Screening crystals that contain silicon for a given mean nearest-neighbour distance

The task is to find, among 15 crystals that contain silicon, one with a mean nearest-neighbour distance within 0.0300 Å of 2.2266 Å. Each candidate requires a separate MACE-MPA-0 calculation in MACE.

The mean atomic mass of each candidate, known beforehand, is given in the table.

| candidate | structure | mean atomic mass (u) |
|---|---|---|
| VMoSi4 | F222 | 43.2 |
| Ni2SiGe | P2_1/c | 54.5 |
| PtIr7SiGe7 | Cm | 129.8 |
| SiSeS | I2_12_12_1 | 46.4 |
| Zr4Ta4SiCN4 | C222 | 84.6 |
| Si4Ge5Sn | Imm2 | 59.4 |
| MoSiC2 | P6_3mc | 37.0 |
| TiTaSi2Ge2 | C2 | 71.7 |
| HfMoSi4 | P4/mmm | 64.5 |
| TiSiO4 | Ima2 | 23.3 |
| TaWSi | Ima2 | 131.0 |
| SiGe3Sn2N8 | C2/m | 42.5 |
| ZrNbSiO6 | P3m1 | 34.2 |
| Pt4SiGe | C2/m | 146.8 |
| Mg2Zn2SiSnO8 | Imm2 | 32.4 |

For crystals that contain silicon, earlier results indicate that the mean nearest-neighbour distance is mostly larger where the mean atomic mass is higher. The search uses this as a guide.

The first candidate is HfMoSi4, with a mean nearest-neighbour distance of 2.6001 Å. The result exceeds the target. The next candidate has a lower mean atomic mass: TiSiO4 (23.3 u), giving 1.6903 Å. A straight line through the last two results puts the target at a mean atomic mass of about 47.6 u. Of the crystals left, SiSeS comes nearest, with 46.4 u, and gives 2.2102 Å. With this result the crystal matches the target of 2.2266 Å within the tolerance, and the search stops.